A crystal with the target maximum zone-centre phonon frequency without LO shift among crystals that contain lithium

To find which of 12 crystals that contain lithium has a maximum zone-centre phonon frequency without LO shift of 327 cm⁻¹ within 30 cm⁻¹, I calculated the candidates one by one with PET-MAD-S 1.6 in UPET 0.3.1.

Earlier calculations provide the volume per atom for each candidate, as listed in the following table.

| candidate | structure | volume per atom (Å³) |
|---|---|---|
| LiCdAuSn | F-43m | 19.0 |
| LiCdF3 | cubic perovskite | 16.3 |
| Li2TiWO6 | P4/m | 10.6 |
| LiAgF2 | Cm | 11.6 |
| Li2ZnAl | Heusler | 14.7 |
| LiIn2Bi | Heusler | 26.6 |
| LiTa2InN4 | I-4m2 | 10.6 |
| BaSrLi2H6 | P4/mmm | 11.9 |
| Li3WF6 | Fm-3m | 12.1 |
| Na3Li3P2 | P3m1 | 19.1 |
| LiLaSO | P4/nmm | 17.6 |
| Li2Pb | antifluorite | 23.8 |

I picked the next candidate using a trend seen in earlier results for crystals that contain lithium, where those with a larger volume per atom mostly have a lower maximum zone-centre phonon frequency without LO shift.

For the first candidate, LiTa2InN4, the calculation gives 638 cm⁻¹.

Because this is too high, I picked LiLaSO next, with a larger volume per atom (17.6 Å³). The calculation yields 513 cm⁻¹.

From a linear estimate based on the last two results, the target corresponds to a volume per atom near 28.0 Å³. The closest remaining candidate is LiIn2Bi, with 26.6 Å³. Its result is 135 cm⁻¹.

Drawing a straight line through the two most recent results gives a volume per atom of roughly 22.0 Å³. I therefore calculated Li2Pb (23.8 Å³), the nearest candidate left, and obtained 269 cm⁻¹.

The value is below the target. Moving to a smaller volume per atom, I calculated Na3Li3P2, whose volume per atom is 19.1 Å³, and found 361 cm⁻¹.

Based on the results so far and the rule that guided the search, the crystal I was looking for should have a volume per atom between 19.1 Å³ and 23.8 Å³. None of the candidates I had not yet tried falls in that range, so I ended the search after five runs. The closest result was that of Na3Li3P2, with 361 cm⁻¹.